Target: a Young's modulus of 285 GPa within 5 GPa. Candidates: 11 crystals of space group Cmm2 that contain oxygen. Calculations: PBEsol, VASP, one at a time.

The table lists the mean nearest-neighbour distance of each candidate as obtained in earlier calculations.

```
candidate,mean nearest-neighbour distance (Å)
Si2GeSnO8,1.819
Zr2GeSnO8,1.984
SiGePb2O8,1.893
Hf2SiGeO8,1.872
HfSiGeSnO8,1.866
HfGe2SnO8,1.930
SiGeSn2O8,1.874
TaNbW2O8,1.995
Hf2GeSnO8,1.978
HfSi2GeO8,1.821
HfSiSn2O8,1.909
```

Among crystals of space group Cmm2 that contain oxygen, a larger mean nearest-neighbour distance has mostly gone with a lower Young's modulus in earlier results. The choice of candidate follows this trend.

First, Hf2SiGeO8. Result: 321 GPa. Too high. Next candidate, larger in mean nearest-neighbour distance: HfSiSn2O8 (1.909 Å), with 285 GPa. The result matches the target 285 GPa, so this is the crystal looked for. The search stops after two runs.